The aim is to find the share of Ge replaced by C at which Si3Ge2Sn (Cm) has a mean nearest-neighbour distance of 1.950 Å, to within 0.030 Å. Each run uses PET-OMat-S in UPET 0.3.1. Results can be obtained at 0, 25, 50, 75 and 100 %, but not at intermediate settings.

Starting at 0 %, the calculation returns 2.435 Å. A value too high at the extreme setting leaves settings on one side only. Of these, 25 % comes next. Its result is 2.242 Å. The direction was right and the step too short. At 50 %, further on, the value is 2.062 Å. A straight line through the last two runs reaches the target at about 66 %. The nearest available setting is 75 %, which gives 1.950 Å. The search ends here, after four runs. The result is within the tolerance.